In this exercise we ask at which pressure the lattice parameter a of Ti2Al5Ni (P2) reaches 4.53 Å, within 0.01 Å. We answer the question with PBEsol calculations in VASP 6.6.1. You are limited to the settings 0, 4, 8 and 16 GPa, and no runs can be made at values in between.

As a starting point we take 8 GPa, and the result is 4.62 Å. Since the value is too high and pressure usually shortens the lattice parameters, there is no need to test settings on the other side. The next run, at 16 GPa, produces 4.53 Å. Since the value now falls within the tolerance, no further runs are needed, and the search finishes after two runs.